The task is to find the pressure at which Zr2HfNbO8 (P-4m2) has a lattice parameter a of 3.5361 Å, within 0.0030 Å. The calculations are carried out with PET-MAD-S 1.6 in UPET. The runs are restricted to 0, 4, 8 and 12 GPa, and no other settings can be used.

We start at 4 GPa, which gives 3.5546 Å.

At this stage the value is too high. We know that pressure usually shortens the lattice parameters, so we move to 8 GPa and obtain 3.5372 Å. That is within the tolerance, so the search finishes after two runs.